A wanted Fermi velocity for CoPd (Pmma), reached by changing the biaxial strain in the (001) plane

At which biaxial strain in the (001) plane does the Fermi velocity of CoPd (Pmma) come to 2.96 ×10⁵ m/s? The tolerance is 0.02 ×10⁵ m/s. Runs are done with PBEsol in FLEUR MaX-R8.1. Calculations can be done for -3, -1.5, 0, +1.5 and +3 % and for no other settings.

At +1.5 %, the first calculation gives 2.62 ×10⁵ m/s. This is too low. One run does not show which way to go, so a second run is made at -1.5 %. It gives 2.86 ×10⁵ m/s.

The last two points on a straight line give about -2.8 % for the target. The run goes to -3 %, the nearest option, and gives 2.95 ×10⁵ m/s. The value is within the tolerance. The target was 2.96 ×10⁵ m/s. Runs made: three runs.